This search examines 9 crystals of four elements for a band gap of 0.8 eV, with a tolerance of 0.1 eV. Each candidate is calculated individually with rVV10, using Quantum ESPRESSO.

The candidates and their volume per atom, as known from earlier calculations, are given in the table below.

| candidate | structure | volume per atom (Å³) |
|---|---|---|
| CaMgC2O6 | R-3 | 10.8 |
| Al2B2AsN3 | Pmm2 | 14.3 |
| Sc2Ge2Se2S3 | P3m1 | 22.5 |
| Al6As3P2N | P31m | 20.2 |
| ScInGe2S5 | P3m1 | 22.4 |
| Ge2Pb2Te3Se3 | Cm | 29.6 |
| Sc2TiPbO6 | R32 | 13.1 |
| PH13C16O2 | P-1 | 9.3 |
| In3GeSbS7 | P3m1 | 23.1 |

Earlier results for crystals of four elements show that those with a larger volume per atom mostly have a smaller band gap. This guides the choice of candidates.

Starting with Ge2Pb2Te3Se3, one obtains a band gap of 0.0 eV. As the result falls short of the target, the next candidate should have a smaller volume per atom. In3GeSbS7, at 23.1 Å³, is chosen and yields 0.5 eV. A straight line through the last two results puts the target at a volume per atom of about 19.2 Å³. Of the remaining candidates, Al6As3P2N comes closest, at 20.2 Å³, and gives 0.6 eV. Drawing a straight line through the two most recent results, one expects the target at a volume per atom of roughly 14.4 Å³. Among those left, Al2B2AsN3 (14.3 Å³) is nearest, and its result is 1.1 eV. No untried candidate has a volume per atom between 14.3 Å³ and 20.2 Å³, which is the range indicated by the results so far and by the rule guiding the search. The search is therefore closed after four runs. The closest result was 0.6 eV, for Al6As3P2N.